### Setting the Poisson's ratio of CaTe (rock salt) by adjusting the share of Te replaced by Se

For CaTe (rock salt), I determine with PBEsol calculations in VASP 6.6.1 the share of Te replaced by Se at which the Poisson's ratio comes to 0.238 within 0.001. Calculations were feasible at 0, 25, 50, 75 and 100 % and at no other setting.

The initial run at 50 % gives a value of 0.236. This is too low, and a single run does not show which direction to take, so I run a second calculation at 0 %. It gives 0.241. Drawing a straight line through the two most recent results, I place the target at about 30 %. The calculation at 25 %, the closest setting available, yields 0.238. The result agrees with 0.238 within the tolerance, which concluded the search. In total I made three runs.